The task is to find the biaxial strain in the (0001) plane that brings the volume per atom of AlN (wurtzite) to 10.136 Å³, within 0.020 Å³. Each run is a PBEsol calculation in VASP 6.6.1. Only the settings -2.25, -1.5, -0.75 and 0 % are open to us.

First run: at 0 %, the result is 10.460 Å³.

So far the value is too high. We know that stretching a crystal usually gives it more volume. The search therefore moves to -0.75 %. The result is 10.350 Å³.

Fitting a straight line to the last two runs gives about -2.21 %. So the next run is at -2.25 %. It gives 10.124 Å³.

That result is close enough to the target of 10.136 Å³. The search stops here.